Calculations with PET-OMAD-S in UPET 0.3.1 are used to search 11 crystals that contain sulfur for one whose maximum zone-centre phonon frequency without LO shift comes to 613.6 cm⁻¹, allowing a deviation of 7.0 cm⁻¹, with one candidate calculated at a time.

The table below gives the volume per atom of the candidates, taken from earlier calculations.

| candidate | volume per atom (Å³) |
|---|---|
| SnPbTeS (Pmm2) | 29.19 |
| Zn6Cd2SeS7 (P3m1) | 20.91 |
| Zn3Cd3Te5S (Cm) | 29.27 |
| Sn3SeS2 (P-3m1) | 24.47 |
| Ca2CdCuS4 (P4/mmm) | 19.89 |
| Hf2SN2 (P6_3/mmc) | 13.89 |
| Mg2Zn2TeS3 (P3m1) | 23.02 |
| ZnHg2SeS2 (I-4m2) | 24.13 |
| InCdSbS (R3m) | 29.72 |
| ZnHg3TeSe2S (Amm2) | 27.58 |
| CdHg2SeS2 (Cmc2_1) | 26.20 |

Earlier results for crystals that contain sulfur show that those with a larger volume per atom mostly have a lower maximum zone-centre phonon frequency without LO shift, and this trend guides the choice of candidates.

The first candidate is Zn6Cd2SeS7, and its maximum zone-centre phonon frequency without LO shift is calculated to be 338.1 cm⁻¹. Because the value is below the target, Hf2SN2 is tried next, since its volume per atom of 13.89 Å³ is smaller. It returns 618.1 cm⁻¹. It follows that this is the crystal being looked for, found after two runs.